Memo: which of the films that contain indium meets the wanted surface energy

I want to find which of the 12 films that contain indium reaches a surface energy of 1.35 J/m², within 0.04 J/m². To answer this I calculate one candidate at a time with MACE-MPA-0 in MACE.

Earlier calculations give the mean nearest-neighbour distance for each candidate, as follows.

| candidate | crystal structure | film | mean nearest-neighbour distance (Å) |
|---|---|---|---|
| Al3In2Sb4As(11-20) | R3m | 6.7 Å | 2.644 |
| GaInSbN(11-20) | P3m1 | 7.8 Å | 2.160 |
| Ga2In3As2P3(11-20) | R3m | 6.1 Å | 2.483 |
| MnInNi2(110) | Heusler | 6.4 Å | 2.549 |
| Al3In2P5(11-20) | R3m | 8.0 Å | 2.396 |
| AlInP2(010) | Cm | 10.0 Å | 2.408 |
| LiInO2(11-20) | R-3m | 9.5 Å | 2.079 |
| Sc2GaInO6(10-10) | P-3m1 | 5.8 Å | 2.015 |
| In2SbP(11-20) | R-3m | 7.9 Å | 2.758 |
| CuInS2(110) | I-42d | 5.8 Å | 2.311 |
| AlIn2As3(11-20) | P3m1 | 4.3 Å | 2.528 |
| Ga3InN4(010) | Cm | 6.6 Å | 1.925 |

Earlier results for films that contain indium show that those with a larger mean nearest-neighbour distance mostly have a lower surface energy. This relation guides the choice among the candidates.

The first candidate is CuInS2(110), with a surface energy of 0.41 J/m².

Since the result is below the target, I picked a crystal with a smaller mean nearest-neighbour distance: Sc2GaInO6(10-10), at 2.015 Å. It gives 0.90 J/m².

The value lies below the target, which points to a smaller mean nearest-neighbour distance. The next candidate is Ga3InN4(010), with 1.925 Å, and it yields 1.36 J/m².

That is within tolerance of the target, so this is the crystal the search was for.